The electronic permittivity of crystals of space group R-3: locating a target value

The task is to find, among 8 crystals of space group R-3, a crystal whose electronic permittivity is 4.849. A deviation of 0.100 is allowed. The calculations use LDA in VASP 6.6.1, one crystal after another. Before these calculations, the structures had been relaxed with r2SCAN. From earlier calculations, each candidate has a known minimum direct gap. The table gives them.

```
candidate  minimum direct gap (eV)
HfZnO3                         4.2
CaGeO3                         4.3
ZnGeO3                         2.7
CaSnO3                         3.4
CaTiO3                         3.6
CaPbO3                         1.8
RbPF6                          7.3
RbAsF6                         5.5
```

To choose, we look at earlier results for crystals of space group R-3. There, a lower electronic permittivity mostly goes with a larger minimum direct gap.

We start with CaGeO3. The result is 3.788. This is too low. So we pick a crystal with a smaller minimum direct gap: ZnGeO3, with 2.7 eV. It gives 4.309. The result lies below the target. So we turn to CaPbO3, which has a smaller minimum direct gap of 1.8 eV. Its value is 4.762. This is the crystal sought. We found it after three runs.